We determine the biaxial strain in the (100) plane at which the density of Ca3Zr3Sn2C2 (P-4m2) reaches 5.10 g/cm³ to within 0.01 g/cm³, using PBE calculations in CP2K 2026.2. The settings considered here are limited to -1, -0.5, 0, +0.5 and +1 %.

The first calculation, at 0 %, gives 5.06 g/cm³.

The result to date is too low. It is established that stretching a crystal usually lowers its density, so the search continues with -0.5 %, for which a value of 5.10 g/cm³ is obtained.

The result agrees with 5.10 g/cm³ to within the tolerance, so the search ends here, after two runs in total.